The 14 candidates are crystals of space group P2/m, and the aim is a band gap of 3.03 eV within 0.10 eV. Calculations use PBEsol in CP2K, one candidate per run. The geometries used here come from an earlier relaxation with r2SCAN. Listed below is the mean atomic mass of each candidate, known beforehand.

\begin{tabular}{lr}
\hline
candidate & mean atomic mass (u) \\
\hline
WTeO6 & 50.9 \\
Zr2SiGeO8 & 34.3 \\
ZrHf3O8 & 62.9 \\
Al7Ni5Pt2 & 62.3 \\
Ta3NbC2 & 110.0 \\
NbMoAs4 & 81.4 \\
Y4S3O3 & 50.0 \\
Ta2Pd5Ir5 & 154.6 \\
Si3SnO8 & 27.6 \\
Zr3Hf5N8 & 79.9 \\
ZrHf3S8 & 73.6 \\
Ta8NbWC10 & 92.2 \\
Cd4SiSnO8 & 51.7 \\
HfGe4SnO8 & 51.1 \\
\hline
\end{tabular}

Previous results for crystals of space group P2/m indicate that a higher mean atomic mass mostly comes with a smaller band gap. Candidates were chosen with this in mind.

1. First candidate: Ta3NbC2. Result: 0.00 eV.
2. Too low. Next comes Si3SnO8, whose mean atomic mass is lower (27.6 u). Result: 3.04 eV.

This crystal meets the target. The search was completed in two runs.